This section describes a search among 13 crystals that contain samarium for a maximum atomic spin moment of 5.59 μB (tolerance 0.02 μB). Candidates were calculated sequentially with PBEsol in VASP 6.6.1.

Each candidate's volume per atom is already known from earlier calculations, and the values are tabulated as follows.

| candidate | structure | volume per atom (Å³) |
|---|---|---|
| SmGd2AlN | P4/mmm | 22.30 |
| SmY | NiAs type | 31.98 |
| SmCdPd | P-62m | 22.24 |
| RbSmTe2 | R-3m | 37.99 |
| SmY | P4/mmm | 31.89 |
| SmCo2Ge2 | I4/mmm | 15.87 |
| SmAuSn | P6_3mc | 23.99 |
| SmNiO3 | cubic perovskite | 10.37 |
| SmH2 | fluorite | 13.43 |
| CeSm | P4/mmm | 27.14 |
| SmAsO4 | I4_1/a | 12.22 |
| LaSmNi2Rh2 | Imm2 | 16.57 |
| SmYAu2Bi4 | P4mm | 25.63 |

For crystals that contain samarium, earlier calculations indicate that the maximum atomic spin moment is mostly larger where the volume per atom is larger. This relation informed the order in which candidates were examined.

Starting with CeSm, the calculated maximum atomic spin moment is 5.49 μB. As the result falls short of the target, we turned to SmY (P4/mmm), whose volume per atom is larger (31.89 Å³). The calculated value is 5.60 μB. This is the crystal sought, identified after two runs.